Screening crystals of space group Cmc2_1 for a target band gap

Using VASP 6.6.1 with G0W0@PBE, I went through 10 crystals of space group Cmc2_1 one at a time to find one with a band gap of 1.71 eV, within 0.20 eV. All structures come from an earlier relaxation with PBEsol.

For reference, the mean atomic mass of each candidate, known beforehand:

| candidate | mean atomic mass (u) |
|---|---|
| YAl2N3 | 30.82 |
| Si2N2O | 20.04 |
| In3AsP2 | 80.22 |
| Cs2Se3 | 100.55 |
| AlB2N3 | 15.10 |
| Al2O3 | 20.39 |
| HfSi2C3 | 45.12 |
| Li2SiO3 | 14.99 |
| Ga3AsP2 | 57.67 |
| MgGeO2 | 32.23 |

Earlier results for crystals of space group Cmc2_1 show that those with a higher mean atomic mass mostly have a smaller band gap. That guides which candidate to try.

I started with Li2SiO3, which gives a band gap of 8.14 eV. The result is above the target, so the next candidate should have a higher mean atomic mass. In3AsP2 has 80.22 u and comes out at 0.85 eV. Too low. Going to a lower mean atomic mass, I picked Ga3AsP2 (57.67 u), which gives 1.84 eV. Ga3AsP2 meets the target of 1.71 eV with 1.84 eV, after three runs.